Using PBE0@PBE in GPAW, we calculate the band gap of 13 crystals of space group I-4 one by one until a value of 3.442 eV, within 0.200 eV, is found. These calculations start from structures relaxed with PBEsol, not with the method used for the properties themselves.

Before the search begins, the mean atomic mass is known for all candidates. The values are listed below.

\begin{tabular}{lr}
\hline
candidate & mean atomic mass (u) \\
\hline
LiIn2AgSe4 & 83 \\
ZrSnSe4 & 88 \\
LiSiBSe4 & 52 \\
SnPbS4 & 76 \\
Zr2SiGeO8 & 34 \\
MgZn4S5 & 45 \\
CdGePbS4 & 74 \\
GeCS4 & 35 \\
SnC5N8 & 21 \\
LiSiBS4 & 25 \\
ZnCdSiTe4 & 102 \\
BNO4 & 15 \\
LiH2N & 6 \\
\hline
\end{tabular}

For crystals of space group I-4, earlier results indicate that the band gap is mostly smaller where the mean atomic mass is higher. The choice of candidates follows this trend. For LiH2N, the first candidate, the calculation yields 5.582 eV. This is too high, so the next candidate should have a higher mean atomic mass. We take GeCS4, with a mean atomic mass of 35 u, and obtain 3.391 eV. The result agrees with the target within the tolerance, so the search ends with this crystal.